We want the density of CoNiPt (P3m1) to equal 14.34 g/cm³, within 0.04 g/cm³. The setting we vary is the biaxial strain in the (11-20) plane. Each run is a PBEsol calculation in VASP. Only the following settings can be chosen for a run: -1.5, 0, +1.5 and +3 %.

At 0 %, the first calculation yields 14.08 g/cm³.

The current value is too low. Here the physics helps, since stretching a crystal usually lowers its density. The next setting is therefore -1.5 %. It gives 14.35 g/cm³.

That is what we wanted. The target of 14.34 g/cm³ is reached within the tolerance, and the search ends after two runs.

One last step is an interpolation between the runs. By that estimate, exactly 14.34 g/cm³ lies at about -1.44 %.